The aim here is a mean nearest-neighbour distance of 2.7732 Å for Al (fcc), accurate to 0.0020 Å, and the setting to vary is the shear strain between [001] and [110]. All runs use LDA in CP2K. It is worth stating the constraint explicitly: the only settings available for runs are 0, +1.12, +2.25 and +3.38 %.

We begin at 0 % and obtain 2.8062 Å. With the first run at one end of the range and its value too high, there is only one direction left to search. +1.12 % comes next and yields 2.7950 Å. A straight line through the last two runs reaches the target at about +3.3 %. The nearest available setting is +3.38 %, and it gives 2.7727 Å. That lies within the tolerance of the target, so the search ends here.